The question is which strain along [001] under uniaxial stress brings the band gap of Ba2AgSbO6 (I4/m) to 2.772 eV, within 0.020 eV. It is answered by SCAN0 calculations carried out with VASP. The calculations used crystal structures relaxed with HSE06. Runs are available at -2.4, -1.2, 0, +1.2 and +2.4 % and at no intermediate or further settings.

Starting at 0 %, the calculated value is 3.027 eV. The value is above the target, and the direction of change is not yet known, so a second run is done at −1.2 %, giving 2.912 eV. A linear estimate based on the last two runs gives −2.7 %. This is rounded to the nearest available setting, −2.4 %, which gives 2.783 eV. This meets the target within the tolerance. The search stops here, with three runs made in total.